### The share of Te replaced by Se at which MgGa2Te4 (I-4) reaches a given lattice parameter c

The question here is what share of Te replaced by Se brings the lattice parameter c of MgGa2Te4 (I-4) to 11.3041 Å, within 0.0500 Å. Runs with MS1 in VASP are used to find it. The settings covered by the runs are 0, 25, 50, 75 and 100 %. No other settings can be checked with this data.

The first run, at 75 %, gives 11.1637 Å.

The value is below the target, and a single run does not show the direction to take. A second run at 50 % gives 11.3279 Å.

Since this falls within the tolerance, the search is complete.